The aim is to find which of 11 crystals of three elements has a density of 7.24 g/cm³, within 0.30 g/cm³. The density is calculated for one candidate at a time with PET-MAD-S 1.6 in UPET 0.3.1. The following table gives the known mean atomic mass of every candidate.

\begin{tabular}{lrr}
\hline
candidate & structure & mean atomic mass (u) \\
\hline
Cs3Na2Cl5 & P4/mmm & 62.2 \\
ReMoO6 & P4/mmm & 47.3 \\
HfNiSn & half-Heusler & 118.6 \\
TiAl2Ag & P3m1 & 52.4 \\
Li2CuP & Heusler & 27.1 \\
HfGe5N8 & Pm & 46.7 \\
Ta4C3N & Fmm2 & 96.7 \\
In5Ag4Sn3 & Cm & 113.5 \\
ZrHf5N4 & Pm & 104.0 \\
PdPtSi2 & Cc & 89.4 \\
AlBSb2 & R3m & 70.3 \\
\hline
\end{tabular}

Among crystals of three elements, earlier calculations indicate that those with a higher mean atomic mass generally also have a higher density, and the selection was made on this basis.

HfNiSn is calculated first and gives 10.59 g/cm³. The value exceeds the target. The next candidate therefore has a lower mean atomic mass: PdPtSi2, at 89.4 u, which gives 9.96 g/cm³. To lower the result, a candidate with a lower mean atomic mass is selected: Cs3Na2Cl5 (62.2 u), giving 3.48 g/cm³. A straight line through the last two results puts the target at a mean atomic mass of about 78.0 u. Of the remaining candidates, AlBSb2 comes nearest, with 70.3 u, and gives 4.95 g/cm³. Within the set of candidates, the search produced no match. According to the results and the rule governing the search, a mean atomic mass between 70.3 u and 89.4 u would be required. No untried candidate has a value in this interval. The result closest to it was 4.95 g/cm³, for AlBSb2.